Runs with PET-OMat-S in UPET determine at which pressure the lattice parameter a of TiFe2BiO6 (R3) equals 5.2806 Å, within 0.0070 Å. For this question, the workflow performs runs at 0, 3, 6, 9 and 12 GPa and at no intermediate setting.

At 3 GPa, the first calculation yields 5.3047 Å. Because pressure usually shortens the lattice parameters, a result that is too high points to 6 GPa as the next setting. That run gives 5.2823 Å. The target of 5.2806 Å is met within the tolerance, so no further run is needed.